# Li2MnFeO4 (I-4m2): uniaxial stress against strain along [110] under uniaxial stress

Which strain along [110] under uniaxial stress brings the uniaxial stress of Li2MnFeO4 (I-4m2) to -2.092 GPa, within 0.400 GPa? PBE calculations in VASP give the answer. Runs are possible only at -2, -1, +1 and +2 %.

Starting at +2 % gives 4.023 GPa. The current result is too high. This points to -1 %, because more stretching needs more tensile stress, and the run at -1 % gives -2.238 GPa. That is close enough to the target of -2.092 GPa, and the search stops after two runs.